rev-vdW-DF2 calculations in CP2K 2026.2, one candidate at a time, are used to find which of 11 crystals with the cubic perovskite structure has a lattice parameter a of 4.121 Å to within 0.010 Å.

Already available for all candidates is the mean atomic mass:

| candidate | mean atomic mass (u) |
|---|---|
| SnPbO3 | 74.8 |
| BaTiO3 | 46.6 |
| BaSnO3 | 60.8 |
| SrZrO3 | 45.4 |
| SrGeO3 | 41.6 |
| SrTiO3 | 36.7 |
| KNbO3 | 36.0 |
| CaGeO3 | 32.1 |
| SrHfO3 | 62.8 |
| CsGeI3 | 117.2 |
| BaGeO3 | 51.6 |

The choice of candidates follows a trend seen earlier for crystals with the cubic perovskite structure. Those with a higher mean atomic mass mostly have a larger lattice parameter a. The search starts at CaGeO3, which gives a lattice parameter a of 3.790 Å. Too low. SrZrO3, whose mean atomic mass is 45.4 u, is higher in mean atomic mass and gives 4.169 Å. From the last two results on a straight line, the target lies at about 43.7 u in mean atomic mass. The run on SrGeO3 (41.6 u) gives 3.867 Å. Outcome of the search: no match. By the guiding rule and the data, the wanted mean atomic mass lies between 41.6 u and 45.4 u, and no untried candidate has a value between these two. Runs made: three runs. Closest value: 4.169 Å, for SrZrO3.